Search among crystals of space group I4/mmm for a given maximum zone-centre phonon frequency without LO shift

We screen 11 crystals of space group I4/mmm for a maximum zone-centre phonon frequency without LO shift of 206.9 cm⁻¹, within 20.0 cm⁻¹, calculating one candidate after another with r2SCAN in VASP 6.6.1.

The volume per atom of each candidate is known from earlier calculations:

| candidate | volume per atom (Å³) |
|---|---|
| NbAl3 | 15.720 |
| ScCu2 | 14.901 |
| Sc2GaN3 | 10.898 |
| Zr2Au | 21.129 |
| Sr2HfO4 | 15.162 |
| NbPt2 | 16.249 |
| YRu2Si2 | 16.596 |
| MnAu2 | 16.759 |
| BaCu2As2 | 20.787 |
| GaAu2 | 17.076 |
| BaFe2As2 | 19.486 |

The choice is guided by earlier results for crystals of space group I4/mmm: where the volume per atom is larger, the maximum zone-centre phonon frequency without LO shift is mostly lower. We start with Sc2GaN3, which gives 674.1 cm⁻¹. The result is too high. Next is BaFe2As2, whose volume per atom is larger (19.486 Å³), giving 319.4 cm⁻¹. The value is above the target. A candidate with a larger volume per atom, Zr2Au at 21.129 Å³, gives 216.6 cm⁻¹. Zr2Au gives 216.6 cm⁻¹ and so meets the target, after three runs.